At which share of Ga replaced by Al does the mean nearest-neighbour distance of GaSb (zinc blende) come to 2.652 Å, within a tolerance of 0.001 Å? This is established through calculations with r2SCAN using GPAW 26.7.0. For this purpose, computations are limited to the values 0, 25, 50, 75 and 100 %.

The starting point is 50 %, which gives 2.661 Å.

This value is too high, and a single run does not indicate in which direction to proceed. A second run is therefore made at 0 %, giving 2.652 Å. This value lies within the tolerance, and the search concludes.